Which of these 12 crystals that contain niobium has a longitudinal speed of sound of 6.02 km/s, to within 0.10 km/s? We work through them one at a time with SevenNet-l3i5 in SevenNet.

Before starting, it helps to have the mean nearest-neighbour distance of each candidate at hand. These values come from earlier calculations:

| candidate | mean nearest-neighbour distance (Å) |
|---|---|
| TaNbAl2O8 (Cm) | 1.882 |
| HfNbAlC (P3m1) | 2.397 |
| HfTa4NbSi12 (I222) | 2.587 |
| NbP (rock salt) | 2.540 |
| Sc2TaNbRu4 (P4/nmm) | 2.746 |
| TaNb3As2P2 (Pmm2) | 2.587 |
| HfTi4NbN6 (P3m1) | 2.152 |
| Nb3VCN3 (P3m1) | 2.191 |
| TaNb5Al4Mo6 (C2) | 2.615 |
| Nb2BC (R-3m) | 2.265 |
| Nb2Co7WMo3 (R3m) | 2.482 |
| TiNbN2 (Pmm2) | 2.191 |

For crystals that contain niobium, earlier results show a longitudinal speed of sound that is mostly lower where the mean nearest-neighbour distance is larger. We let this guide which candidate to try. We start with Nb2BC, which gives 8.29 km/s. The result is above the target. We move to a larger mean nearest-neighbour distance and pick Sc2TaNbRu4 (2.746 Å), which gives 5.18 km/s. The linear estimate says a mean nearest-neighbour distance of about 2.616 Å. We pick TaNb5Al4Mo6, whose mean nearest-neighbour distance of 2.615 Å is the closest available, and obtain 5.80 km/s. Since we fell short, we look for a smaller mean nearest-neighbour distance. HfTa4NbSi12, at 2.587 Å, gives 5.99 km/s. That is within the tolerance, so this is the crystal we were looking for.